Among 9 films that contain germanium, I searched for one with a surface energy of 1.364 J/m², within 0.060 J/m². The calculations used PET-OMat-S+D3(BJ) in UPET, one candidate per run.

Earlier calculations give the mean nearest-neighbour distance of each candidate. Here they are:

```
candidate,crystal structure,film,mean nearest-neighbour distance (Å)
ZnGeO3(11-20),R3c,7.6 Å,1.8443
In2GeTe(110),I-42d,6.8 Å,2.7275
ZnGeN2(11-20),R3m,8.1 Å,1.8581
In2Ge2O7(110),C2/m,16.0 Å,1.8369
Ti3Pt3SiGe2(100),I-4m2,6.3 Å,2.5013
Si3GeO8(010),Immm,9.1 Å,1.7541
ZrGeO4(001),I4_1/a,13.2 Å,1.8454
Si2GeN4(010),P2_1/m,4.5 Å,1.7033
Ge2SiN4(010),P2_1/m,7.6 Å,1.7447
```

For films that contain germanium, earlier results link the two properties in opposite directions. Those with a larger mean nearest-neighbour distance mostly have a lower surface energy. I picked candidates on that basis. I started with Si2GeN4(010), which gives 2.838 J/m². The value is too high. Next came Ti3Pt3SiGe2(100), with a larger mean nearest-neighbour distance of 2.5013 Å. That gives 2.451 J/m². That is too high. So the next candidate has a larger mean nearest-neighbour distance: In2GeTe(110), at 2.7275 Å. It gives 0.500 J/m². I stopped the search after three runs without a match. We were aiming for 1.364 J/m². The results and the search rule put the wanted mean nearest-neighbour distance between 2.5013 Å and 2.7275 Å. No candidate left untried has a mean nearest-neighbour distance in that window. The closest was In2GeTe(110), with 0.500 J/m².